# Searching among crystals of three elements for a given minimum direct gap

Our task is to find, among 8 crystals of three elements, a crystal whose minimum direct gap is 0.71 eV, within 0.09 eV. Each candidate is calculated in turn with GLLB-SC, using GPAW. The atomic positions and cell shapes come from an earlier relaxation with PBEsol.

For every candidate the mean atomic mass is known beforehand, and we list it below.

```
candidate        mean atomic mass (u)
GeSn3O8 (C2/m)                   46.4
Si3GeO8 (P-4)                    23.7
Ba2SeS (P4/mmm)                  96.4
Ca2SeS (P4/mmm)                  47.8
Zr2SiN4 (Pm)                     38.1
Cd4TeSe3 (P3m1)                 101.8
AlInO3 (R32)                     38.0
CsAgO (I4/mmm)                   85.6
```

Earlier results for crystals of three elements show that those with a higher mean atomic mass mostly have a smaller minimum direct gap. We use this to guide the choice.

Starting with GeSn3O8, we obtain 2.91 eV. Too high, then, and so the next candidate should have a higher mean atomic mass. We take Ba2SeS (96.4 u) and find 4.06 eV. For Ba2SeS, the result went the wrong way despite the rule of thumb. Clearly the mean atomic mass does not decide everything, and the search goes on. Since we are above the target, we choose a crystal with a higher mean atomic mass. Cd4TeSe3, at 101.8 u, gives 0.71 eV. This crystal meets the requirement, which completes the search.